Goal for Zn5CdO6 (P3m1): find the biaxial strain in the (0001) plane that gives an in-plane stress of -0.8 GPa, to within 0.2 GPa. Runs are done in VASP 6.6.1 at the PBE level. Runs can be done only at -1, -0.5, +0.5 and +1 %.

Beginning with -1 %, the value comes out at -1.9 GPa.

So far the value is too low. Known from physics: more stretching needs more tensile stress. Next run uses +0.5 % and gives 0.9 GPa.

A straight line through the last two runs reaches the target at about -0.41 %. The nearest available setting is -0.5 %, which gives -0.9 GPa.

This meets the target of -0.8 GPa. Search ends.

Each run from the steps above appears here in sequence.

| strain (%) | in-plane stress (GPa) |
|---|---|
| -1 | -1.9 |
| 0.5 | 0.9 |
| -0.5 | -0.9 |